This section records a search for the strain along [100] under uniaxial stress at which the mean nearest-neighbour distance of Si4GeSnN8 (P1) equals 1.763 Å to within 0.001 Å. All runs used SevenNet-l3i5 in SevenNet 0.13.0. The answer has to come from runs at -2.4, -1.2, 0, +1.2 and +2.4 %, as I cannot run at any other setting.

At 0 %, the first run gives 1.772 Å. So far the value is too high. Since stretching a crystal usually moves its atoms apart, I moved to −1.2 %, which gives 1.767 Å.

A straight line through the two latest runs points to about −2.2 %. The nearest available setting is −2.4 %, where I obtained 1.763 Å. That result lies close enough to the target of 1.763 Å, and the search stops after three runs.